# Pressure and the lattice parameter a of Sr2CaMoO6 (Fm-3m): locating a target value

Exercise: at which pressure does the lattice parameter a of Sr2CaMoO6 (Fm-3m) reach 8.237 Å, within 0.006 Å? We answer this with calculations using PBE in VASP 6.6.1. The runs can be done at 0, 1.5, 3 and 4.5 GPa. No other settings are possible.

The first run is at 4.5 GPa. It gives 8.226 Å.

We have a value that is too low. It is known that pressure usually shortens the lattice parameters. This points to 3 GPa as the next setting. That run gives 8.257 Å.

The search ends without a match. The results for 3 GPa and 4.5 GPa lie on either side of 8.237 Å. Both miss the tolerance. We report 4.5 GPa, which comes closest with 8.226 Å. Drawing a straight line between the two results gives about 4.0 GPa for the target.